Ni2SiGe (Pmm2): mean nearest-neighbour distance as a function of biaxial strain in the (001) plane

Calculations with PBEsol, performed in VASP, were used to establish at which biaxial strain in the (001) plane the mean nearest-neighbour distance of Ni2SiGe (Pmm2) came to 2.3135 Å within a tolerance of 0.0020 Å. No settings other than -1, 0, +1 and +2 % could be used for the runs.

A first calculation was carried out at 0 % and gave 2.3426 Å. This was higher than the target. A single result did not show in which direction to move, so the calculation was repeated at -1 %, which gave 2.3542 Å. A linear estimate from the last two runs placed the target near +2.5 %. The run was made at the closest available setting, +2 %, and gave 2.3138 Å. The run at +2 % gave 2.3138 Å, which met the target of 2.3135 Å, so the search concluded after three runs.